It was to be found at which biaxial strain in the (10-10) plane the mean nearest-neighbour distance of HfMoN2 (P-3m1) comes to 2.2200 Å, within 0.0020 Å. For this, calculations were run with PBE in VASP. Calculations are restricted to the settings -3, -2, -1 and 0 %, and no others can be run.

A first run was made at -2 % and gave 2.2092 Å.

The run so far gave a value that is too low, and stretching a crystal usually moves its atoms apart. This points towards -1 %, which was run next and gave 2.2195 Å. The target of 2.2200 Å is met within the tolerance, so no further runs were needed.